Biaxial strain in the (001) plane required for a target minimum direct gap of Ta3NbO10 (Amm2)

Calculations with PBEsol in VASP 6.6.1 determine the biaxial strain in the (001) plane at which the minimum direct gap of Ta3NbO10 (Amm2) comes to 2.590 eV, within 0.020 eV. Settings other than -1.6, -0.8, 0, +0.8 and +1.6 % are not available.

At 0 %, the first result is 2.725 eV. This is too high, and one run does not show which way to go, so a second run follows at −0.8 %. It gives 2.816 eV. The last step went the wrong way, so the next run is at +0.8 %, on the other side. It gives 2.635 eV. The last step went the right way but not far enough, so the next run is at +1.6 %, further on. It gives 2.547 eV. No setting meets the tolerance. The target 2.590 eV lies between the results for +0.8 % and +1.6 %, but neither is close enough. The nearest is +1.6 %, with 2.547 eV. Linear interpolation reaches the target at about +1.21 %.